Using PBE+SOC in GPAW, the ionisation energy of Ge2SeS (single layer) is calculated at several values of the biaxial strain in its plane until it comes to 4.60 eV, within 0.02 eV. Structural relaxation was done first, with PBE, and the calculations here were run on the resulting structures. Possible runs are restricted to the settings -1, 0, +1 and +2 %.

A first calculation at +1 % gives 4.88 eV. This is too high, and one run does not show which way to go, so a second run is made at -1 %. It gives 4.60 eV. This is within the tolerance, so the search stops here.